Searching crystals that contain arsenic for a target Young's modulus

Among 12 crystals that contain arsenic, we looked for a Young's modulus of 576 GPa, within 7 GPa. The Young's modulus was computed with LDA in VASP for one candidate at a time. For each candidate, the mean nearest-neighbour distance is known from earlier calculations, as shown in the following table.

```json
[
  {"candidate": "WAs (I4_1md)", "mean nearest-neighbour distance (Å)": 2.5341},
  {"candidate": "Si3As4 (P-43m)", "mean nearest-neighbour distance (Å)": 2.3912},
  {"candidate": "BaCa2As2 (P-3m1)", "mean nearest-neighbour distance (Å)": 2.9933},
  {"candidate": "TiAsCl (P3m1)", "mean nearest-neighbour distance (Å)": 2.4678},
  {"candidate": "Al2AsP (Pmn2_1)", "mean nearest-neighbour distance (Å)": 2.3770},
  {"candidate": "Ga2In2SbAs3 (Amm2)", "mean nearest-neighbour distance (Å)": 2.5213},
  {"candidate": "Sn3As4 (P-43m)", "mean nearest-neighbour distance (Å)": 2.6344},
  {"candidate": "Al2In3AsP4 (R3m)", "mean nearest-neighbour distance (Å)": 2.4313},
  {"candidate": "Ge3As4 (P-43m)", "mean nearest-neighbour distance (Å)": 2.4585},
  {"candidate": "B4AsN3 (P-43m)", "mean nearest-neighbour distance (Å)": 1.6761},
  {"candidate": "AlGa4As3P2 (R3m)", "mean nearest-neighbour distance (Å)": 2.3828},
  {"candidate": "CaAgAs (P6_3/mmc)", "mean nearest-neighbour distance (Å)": 2.7355}
]
```

The choice of candidates followed a trend from earlier results for crystals that contain arsenic. In these, the Young's modulus mostly falls as the mean nearest-neighbour distance rises.

The first candidate is CaAgAs. Its Young's modulus is 92 GPa.

To raise the result, we chose Al2AsP, whose mean nearest-neighbour distance is smaller (2.3770 Å). This gives 112 GPa.

The result falls short of the target. B4AsN3, with its smaller mean nearest-neighbour distance of 1.6761 Å, gives 574 GPa.

The result is within the tolerance, so the search ends with this crystal after three runs.